Searching crystals that contain tantalum for a target formation energy

Using PBE in GPAW, we go through 10 crystals that contain tantalum one by one, looking for a formation energy of 0.200 eV/atom within 0.030 eV/atom. The following table gives the known mean atomic mass of each candidate.

\begin{tabular}{lrr}
\hline
candidate & structure & mean atomic mass (u) \\
\hline
TaWMo2P4 & Cm & 85 \\
Ta5WN6 & P-31m & 98 \\
TiTaRe2 & P2/m & 150 \\
Ta3Nb3Si4 & Amm2 & 93 \\
TaWN2 & P-3m1 & 98 \\
Ta5MoN6 & P-31m & 90 \\
TaNbGe2 & R-3m & 105 \\
YTaO4 & I4\_1md & 56 \\
TaAs & wurtzite & 128 \\
Ta3Si & Pm-3n & 143 \\
\hline
\end{tabular}

Past results for crystals that contain tantalum point the way: a higher mean atomic mass has mostly come with a higher formation energy, and the choice follows from that.

1. First up is Ta5MoN6, with a formation energy of -0.847 eV/atom.
2. Too low a value calls for a higher mean atomic mass. The candidate TaAs, with 128 u, is calculated next and gives 0.197 eV/atom.

That fits the target of 0.200 eV/atom, so this crystal is the answer.